We have 14 crystals that contain carbon. We want one with a bulk modulus of 133 GPa, give or take 9 GPa. Each candidate is calculated separately with PET-MAD-S 1.6 in UPET.

The next table shows one known value per candidate. It is the formation energy, taken from earlier calculations.

| candidate | structure | formation energy (eV/atom) |
|---|---|---|
| Ti6WMoC2N2 | C2 | -0.9674 |
| ZrWC | Pm | 0.0470 |
| Ta2W2CN3 | Fmm2 | -0.7410 |
| LiIn2TlC2 | P-6m2 | 0.3145 |
| Ti3CN2 | C2/m | -1.7160 |
| TiWCN | Cm | -0.7680 |
| Zr4HfC2N3 | Cm | -1.6768 |
| Si4GeC | Cm | 0.1940 |
| TaWSiC | P3m1 | -0.2654 |
| TaNbCN | P3 | -0.8189 |
| ZrV3C4 | R-3m | -0.6416 |
| Sr2Y2P2C | P-6m2 | -0.7128 |
| TiVC2 | P-4m2 | -0.2411 |
| TiAlCN | R3m | -1.0263 |

For crystals that contain carbon, a higher formation energy mostly goes with a lower bulk modulus. Earlier results show this. It helps us pick the next candidate. First we calculate ZrV3C4. The result is 238 GPa. The result is above what we want. We turn to ZrWC, which has a higher formation energy of 0.0470 eV/atom. Its calculation gives 217 GPa. The value lies above the target. The next candidate should have a higher formation energy. LiIn2TlC2 has 0.3145 eV/atom, and it gives 33 GPa. By a straight line through the last two points, the target lies near 0.1691 eV/atom in formation energy. Si4GeC (0.1940 eV/atom) is nearest and gives 109 GPa. After four runs, the search has not found the crystal it was looking for. The search rule and the results so far both point to a formation energy between 0.0470 eV/atom and 0.1940 eV/atom. We checked the remaining candidates against this range. None of them falls inside it. For comparison, the closest result was 109 GPa, for Si4GeC.